The aim here is a minimum direct gap of 1.341 eV for WO3 (ReO3 type), accurate to 0.010 eV, and the setting to vary is the shear strain between [001] and [110]. All runs use LDA in SIESTA. The calculations are limited to a fixed set of settings, namely 0, +2.25, +4.5 and +6.75 %, and no values in between are available.

At +4.5 %, the starting point, the result is 1.421 eV.
The value is above the target. With a single point the direction is not yet known, so a second run follows at 0 %. It gives 1.549 eV.
A straight line through the last two runs reaches the target at about +7.3 %. The nearest available setting is +6.75 %, and it gives 1.337 eV.
This result is within the tolerance, so the search is finished.

For reference, all of these runs are collected here in the order they were carried out.

```
strain (%)	minimum direct gap (eV)
4.5	1.421
0	1.549
6.75	1.337
```